Target: a lattice parameter b of 7.362 Å, within 0.030 Å. Candidates: 11 crystals of space group P2 that contain chlorine. Each is calculated in turn with PBE+D3(BJ) in VASP.

For each candidate, the mean atomic mass is already known. It is given below.

| candidate | mean atomic mass (u) |
|---|---|
| ZrSnCl8 | 49 |
| YTaCl8 | 55 |
| ZrTiCl8 | 42 |
| ZrHfI4Cl4 | 92 |
| TiBr2Cl2 | 56 |
| TaAsCl8 | 54 |
| HfVCl8 | 51 |
| TaGaCl8 | 53 |
| TaSbCl8 | 59 |
| ZrHfCl8 | 55 |
| LaTaCl8 | 60 |

For crystals of space group P2 that contain chlorine, earlier results link the mean atomic mass to the lattice parameter b. A higher mean atomic mass mostly means a larger lattice parameter b. Candidates are chosen accordingly. First, ZrHfI4Cl4 is tried. Its lattice parameter b is 8.074 Å. Too high. The next pick is LaTaCl8, whose mean atomic mass is lower, at 60 u. It gives 7.706 Å. The value lies above the target. So the next candidate should have a lower mean atomic mass. ZrSnCl8 is chosen, at 49 u. Its result is 7.374 Å. The condition is fulfilled by this crystal. No further candidates are examined.